At what pressure does the mean nearest-neighbour distance of SnO (Cmc2_1) come to 2.1486 Å, within 0.0009 Å? To answer this, we ran calculations with rev-vdW-DF2 in VASP at a sequence of settings. The set of settings we were able to run comprises 0, 2, 4 and 6 GPa and nothing else.

The first run, at 0 GPa, gave 2.1618 Å. The value obtained so far was too high, and since pressure usually brings the atoms closer together, the search moved to 2 GPa, which gave 2.1565 Å. That step was in the right direction but fell short, and going on to 4 GPa gave 2.1512 Å. Because the last step was too short, we took the next one further in the same direction, to 6 GPa, and obtained 2.1465 Å. With the neighbouring settings 4 GPa and 6 GPa bracketing the target of 2.1486 Å but neither result within the tolerance, the search concluded without success. Of the two, 6 GPa came nearest, at 2.1465 Å. Linear interpolation between them gives an estimate of about 5.1 GPa.

To close this part of the report, the table below sets out each run in the order in which it was made.

| pressure (GPa) | mean nearest-neighbour distance (Å) |
|---|---|
| 0 | 2.1618 |
| 2 | 2.1565 |
| 4 | 2.1512 |
| 6 | 2.1465 |